## Finding the biaxial strain in the (001) plane that gives WAs2 (C2/m) a chosen volume per atom

This section looks for the biaxial strain in the (001) plane at which the volume per atom of WAs2 (C2/m) comes to 16.92 Å³ (to within 0.02 Å³). The calculations use HSE06 in the unnamed plane-wave code. A run may be requested at -1, -0.5, 0, +0.5 and +1 %, but not at any other setting.

A first calculation at −1 % yields 16.46 Å³.

As things stand the result is too low. We know that stretching a crystal usually gives it more volume, and this points towards 0 %. That setting gives 16.68 Å³.

From the last two runs, a linear estimate places the target near +1.09 %. The run at +1 %, the nearest available, yields 16.91 Å³.

This is within the tolerance of the target, and the search is complete.

Taken together, the runs form the table below, arranged in the order in which they were made.

```json
[
  {"strain (%)": -1, "volume per atom (Å³)": 16.46},
  {"strain (%)": 0, "volume per atom (Å³)": 16.68},
  {"strain (%)": 1, "volume per atom (Å³)": 16.91}
]
```